One of 14 crystals that contain mercury with an effective hole mass of 2.45 mₑ, within a tolerance of 0.03 mₑ, is sought. The candidates are calculated in turn with PBEsol, using Quantum ESPRESSO. Values of the band gap are available from earlier calculations for all candidates and are summarised in the following table.

| candidate | structure | band gap (eV) |
|---|---|---|
| Mg3Zn2HgO6 | C2 | 0.929 |
| Mg2Zn3HgO6 | C2 | 0.582 |
| K2Hg3Pb2S8 | C2 | 0.797 |
| Hg3PbF8 | Pm-3m | 1.623 |
| Mg2HgS3 | P3m1 | 1.014 |
| Zn3HgTe4 | P3m1 | 0.367 |
| Zn3Hg2SeS4 | Imm2 | 0.427 |
| K2Hg3Ge2S8 | C2 | 1.438 |
| MgHgS2 | P3m1 | 0.696 |
| HgPbSeS | P3m1 | 0.432 |
| CdHgSnSe2S2 | C2 | 0.745 |
| MgZn3Hg2S6 | Cm | 0.863 |
| Zn3HgSe2S2 | Amm2 | 0.691 |
| Zn2HgS3 | P3m1 | 0.624 |

The choice is guided by a trend seen in earlier results for crystals that contain mercury: among them, a larger band gap mostly goes with a larger effective hole mass. The search begins with Zn3HgTe4, and its effective hole mass is found to be 0.13 mₑ. A crystal with a larger band gap is needed because the last value is too low. The choice falls on Hg3PbF8 (band gap 1.623 eV), which gives 2.45 mₑ. With this, the crystal that was sought has been found.